## Which of the crystals of space group R3m that contain sulfur meets a density target

The search covers 11 crystals of space group R3m that contain sulfur. Sought: a density of 8.1 g/cm³ within 0.1 g/cm³, calculated with PBE+D3(BJ) in GPAW 26.7.0, one candidate per run.

Each candidate's mean atomic mass is already available:

```
candidate  mean atomic mass (u)
TaSeS                        97
BiSbTe2S                    124
WMo3Se4S4                    76
MoTeS                        85
ReW3Se4S4                    98
TaTeS                       114
ZnHgS2                       83
Ga2SeS                       63
TaNb3S8                      60
Sb2Te2S                     106
CdSnS3                       65
```

Earlier results for crystals of space group R3m that contain sulfur show that a higher mean atomic mass mostly goes with a higher density. This guides the choice of the next candidate.

First candidate: MoTeS, with a density of 7.1 g/cm³. Being below the target, this result points to a crystal with a higher mean atomic mass. ReW3Se4S4, whose mean atomic mass is 98 u, gives 9.0 g/cm³. A linear estimate through the last two points gives a mean atomic mass of about 92 u. Candidate TaSeS (97 u) is nearest and gives 8.1 g/cm³. The target was 8.1 g/cm³, and this crystal meets it. Search stopped after three runs.